Let us find the biaxial strain in the (0001) plane at which Ga2Ge2Te5 (P-3m1) reaches an in-plane stress of 0.625 GPa, to within 0.100 GPa. We try settings one at a time, calculating each with VASP at the rev-vdW-DF2 level. For this exercise, a calculation can be done at -1.6, -0.8, +0.8 and +1.6 %, but not in between or beyond these values.

At −1.6 %, the first calculation gives −1.371 GPa.

So far the result is too low. Here it helps that more stretching needs more tensile stress. Following that, we move to −0.8 %, which gives −0.656 GPa.

The last two runs define a straight line that meets the target at around +0.63 %. At +0.8 %, the closest setting, we get 0.590 GPa.

This is within the tolerance, so the search ends here.